## Search among crystals that contain cadmium for a target formation energy

Among 10 crystals that contain cadmium, a formation energy of -1.8929 eV/atom, within 0.0700 eV/atom, is sought. Each candidate is calculated in turn with PBEsol in GPAW 26.7.0.

Earlier calculations provide the mean nearest-neighbour distance listed below for each candidate.

| candidate | mean nearest-neighbour distance (Å) |
|---|---|
| Sr2CdHg4Sn (R-3m) | 3.14 |
| ZnCdO2 (P4/mmm) | 2.25 |
| Cd5PbSe6 (P-3m1) | 2.83 |
| CdPt3 (Cu3Au type) | 2.81 |
| Cd4Te2SeS (Pm) | 2.62 |
| LaCd2SbO6 (R-3) | 2.08 |
| Cd3Au9SnPb2 (R3) | 2.78 |
| HfCdO3 (R3c) | 2.09 |
| K4CdBi2 (R-3m) | 3.23 |
| CdCl2 (rutile) | 2.59 |

Earlier results for crystals that contain cadmium show that a larger mean nearest-neighbour distance mostly goes with a higher formation energy. This guides the choice of candidates.

First candidate: ZnCdO2. Its formation energy comes out as -1.1045 eV/atom.

Too high. Next is a crystal with a smaller mean nearest-neighbour distance: LaCd2SbO6, at 2.08 Å. It gives -1.8509 eV/atom.

This meets the target within the tolerance, so the search ends here with this crystal.